# Adjusting pressure to reach a set volume per atom in Al4CoNi3 (P4/mmm)

For Al4CoNi3 (P4/mmm), the pressure was sought at which the volume per atom equalled 11.82 Å³ to within 0.02 Å³. The runs used SevenNet-0 in SevenNet. The workflow allowed runs at 0, 1.5, 3 and 6 GPa and at no other settings.

Starting at 0 GPa, the calculated value was 11.92 Å³. The run left the value too high. As pressure lowers the volume per atom, the setting was moved to 3 GPa, and the result was 11.73 Å³.

Following a straight line through the last two points, the target was expected at about 1.6 GPa. The next run, at 1.5 GPa, gave 11.82 Å³. This met the tolerance, and no further runs were needed. In total, three runs were made.